### Crystals that contain aluminium: search for a set density

The aim was to find which of 15 crystals that contain aluminium had a density of 7.9 g/cm³, within 0.2 g/cm³. The density was calculated with PET-MAD-S 1.6 in UPET, one candidate at a time.

The mean atomic mass was already known for every candidate, as listed below.

| candidate | mean atomic mass (u) |
|---|---|
| Al2S3 (P6_1) | 30 |
| Al4Cd2Se5S3 (Cm) | 59 |
| Al5GaSb4As2 (Pm) | 70 |
| Al2InAs2P (Imm2) | 58 |
| MgAl3B8 (Pmmm) | 16 |
| AlCu2Ag (F-43m) | 65 |
| Sc3AlInN5 (I4mm) | 35 |
| Al5In3N8 (P3m1) | 37 |
| TiAlWC (P6_3mc) | 68 |
| AlPd (CsCl type) | 67 |
| Al2InBAs4 (P3m1) | 60 |
| KNa2AlF6 (Fm-3m) | 23 |
| ScAlAs2 (P-4m2) | 55 |
| AlMo6Sn (Pm-3) | 90 |
| AlSbO4 (P3_121) | 35 |

The choice of candidates followed earlier results for crystals that contain aluminium, in which a higher mean atomic mass mostly came with a higher density.

The first candidate, AlSbO4, gave a density of 3.8 g/cm³. The result fell short of the target, and TiAlWC, whose mean atomic mass was 68 u, was chosen for its higher mean atomic mass. It gave 8.4 g/cm³. A straight line through the last two results put the target at a mean atomic mass of about 64 u. Of the remaining candidates, AlCu2Ag (65 u) came nearest and gave 8.0 g/cm³. This crystal was the one sought, and no further candidates were examined.